The target is a mean nearest-neighbour distance of 2.8638 Å for GeSnSb4Te8 (Cm), with a tolerance of 0.0008 Å. The setting varied is biaxial strain in the (001) plane. Each run is a PET-OMat-S+D3(BJ) calculation in UPET. The choice of setting is limited to -2.4, -1.2, 0, +1.2 and +2.4 %.

First run: 2.8710 Å at 0 %.

The last result was too high. The choice of the next setting follows from the fact that stretching a crystal usually moves its atoms apart. That setting is -2.4 %. It yields 2.8634 Å.

That is within the allowed distance from 2.8638 Å. The search is complete.